The task is to find, among 9 crystals that contain niobium, one with a formation energy of -0.8162 eV/atom within 0.0800 eV/atom. The formation energy is calculated with PBE in VASP 6.6.1, candidate by candidate. Known mean nearest-neighbour distance of the candidates, from earlier calculations:

| candidate | structure | mean nearest-neighbour distance (Å) |
|---|---|---|
| YNbZnPt | Pm | 2.70 |
| HfNb2WO8 | Pmmm | 2.03 |
| HfTaNbC3 | P-3m1 | 2.25 |
| HfNbSi4 | F222 | 2.60 |
| SrLaNbZnO6 | F-43m | 2.16 |
| Nb2BiPS4 | P-3m1 | 2.51 |
| Ba2NbRuO6 | Fm-3m | 2.19 |
| Nb2V3Mo3 | Pmm2 | 2.65 |
| Ta3NbAsP3 | Cm | 2.55 |

Earlier results show that for crystals that contain niobium the mean nearest-neighbour distance and the formation energy mostly rise together: a larger mean nearest-neighbour distance, a higher formation energy. The choice follows this rule. The first candidate is Ba2NbRuO6, with a formation energy of -2.4527 eV/atom. This is too low, so next is a crystal with a larger mean nearest-neighbour distance: HfNbSi4, with 2.60 Å. It gives -0.5285 eV/atom. A straight line through the last two results puts the target at a mean nearest-neighbour distance of about 2.54 Å. Of the remaining candidates, Ta3NbAsP3 comes nearest (2.55 Å) and gives -0.8646 eV/atom. This crystal fits the target within tolerance, so the search stops here.